# The biaxial strain in the (0001) plane at which GaIn3Se3S (P3m1) reaches a target strain normal to the plane

At which biaxial strain in the (0001) plane does the strain normal to the plane of GaIn3Se3S (P3m1) come to 0.5 %, within 0.1 %? Calculations with PBE+D3(BJ), run in Quantum ESPRESSO, are used to find out. Runs can be carried out at -2, -1, +1 and +2 %, and nowhere in between.

A first run at +2 % yields -1.3 %.
At this stage the result is too low. It is known that a crystal that is stretched in a plane usually gets thinner across it, so the search moved to -1 %, which gave 0.5 %.
As this is within the tolerance around the target, the search ends.